Calculations with PBEsol in the unnamed plane-wave code are made for one candidate after another, to find which of 10 films that contain germanium has an ionisation energy of 4.68 eV within 0.05 eV.

Values of mean nearest-neighbour distance from prior calculations are available for all candidates:

| candidate | crystal structure | film | mean nearest-neighbour distance (Å) |
|---|---|---|---|
| Mg2Ge(110) | antifluorite | 13.5 Å | 2.7263 |
| ThGeO4(001) | I4_1/a | 5.7 Å | 1.8634 |
| GeSn4Te2S3(010) | R3m | 8.3 Å | 2.6686 |
| CdGeN2(010) | Pna2_1 | 13.7 Å | 1.9295 |
| SiGeSnN4(100) | – | 14 Å, Sn at the surface | 1.8015 |
| Si2Ge4Sn3C(100) | Imm2 | 4.0 Å | 2.2934 |
| GeSe2(110) | Pa-3 | 9.6 Å | 2.4405 |
| Cu2GeS3(100) | Imm2 | 9.4 Å | 2.2161 |
| ScGe2SbTe5(010) | Cm | 5.9 Å | 2.7483 |
| GeSn5C4(11-20) | R3m | 7.5 Å | 2.1877 |

Previous calculations on films that contain germanium show a tendency for the ionisation energy to be lower when the mean nearest-neighbour distance is larger, and this informs the selection. The first candidate is GeSn4Te2S3(010), whose ionisation energy comes out as 4.62 eV. The result falls short of the target, so the search turns to a smaller mean nearest-neighbour distance. With GeSe2(110), whose mean nearest-neighbour distance is 2.4405 Å, the value is 4.55 eV. The result for GeSe2(110) moved away from the target, contrary to the rule of thumb. The mean nearest-neighbour distance therefore does not decide the matter alone. The search continues. As the value is below the target, Si2Ge4Sn3C(100) is tried next, having a smaller mean nearest-neighbour distance (2.2934 Å). It yields 4.67 eV. With the target at 4.68 eV, this result is close enough, and the search concludes with this crystal.